Tuning the density of In2AsP (R3m) through the biaxial strain in the (0001) plane

To see where the density of In2AsP (R3m) comes to 5.148 g/cm³ within 0.020 g/cm³, I varied the biaxial strain in the (0001) plane and calculated each case with PBEsol in VASP 6.6.1. Any run I do has to be at one of -3, -1.5, 0, +1.5 and +3 %, as no other settings are possible.

Starting at 0 %, I got a value of 5.199 g/cm³.
The last result was too high, and since stretching a crystal usually lowers its density, +3 % was the sensible next setting. That run gave 4.988 g/cm³.
Since the runs at 0 % and +3 % bracket the target, I went to +1.5 % in between and got 5.092 g/cm³.
I could not find a setting within the tolerance. The target, 5.148 g/cm³, lies between what I got for 0 % and for +1.5 %, which are next to each other in the list. 0 % is closer, with 5.199 g/cm³, and linear interpolation suggests the target would be reached near +0.7 %.